**Finding the share of In replaced by Al that gives Y2Sc3In3N8 (Pmm2) a chosen mean nearest-neighbour distance**

The question here is at which share of In replaced by Al the mean nearest-neighbour distance of Y2Sc3In3N8 (Pmm2) reaches 2.1615 Å, within 0.0070 Å. We answer it with PET-OMat-S calculations in UPET. The choice is limited to 0, 33.3, 66.7 and 100 %. Runs at other settings are not possible.

We start at 33.3 % and obtain 2.2594 Å. Too high so far. We need a second point to see the trend, and a run at 66.7 % gives 2.2002 Å. Drawing a straight line through the last two results, we expect the target at about 89 %. The nearest setting we can use is 100 %, and it gives 2.1608 Å. This meets the target of 2.1615 Å within the tolerance, so no further runs are needed.